## Pressure and the minimum direct gap of ZrHf2O6 (P-3m1)

At which pressure does the minimum direct gap of ZrHf2O6 (P-3m1) reach 3.785 eV, within 0.006 eV? Calculations with PBE in FLEUR answer this. Before these calculations, the structures were relaxed with a different method, PBEsol. The available settings are 0, 2.5, 5 and 10 GPa. No others can be used.

First, a run at 0 GPa. It gives 3.741 eV.
The search started from an extreme setting. That run gave a value that was too low. All remaining settings therefore lie on one side. The next choice was 5 GPa, which gave 3.798 eV.
The target falls between the values at 0 GPa and 5 GPa. A run at 2.5 GPa, in between, gives 3.770 eV.
The search ends without a match. The settings 2.5 GPa and 5 GPa are neighbours, and the target of 3.785 eV lies between their results. Neither result is within the tolerance. The closest is 5 GPa, with 3.798 eV. A straight line between the two results reaches the target at about 3.8 GPa.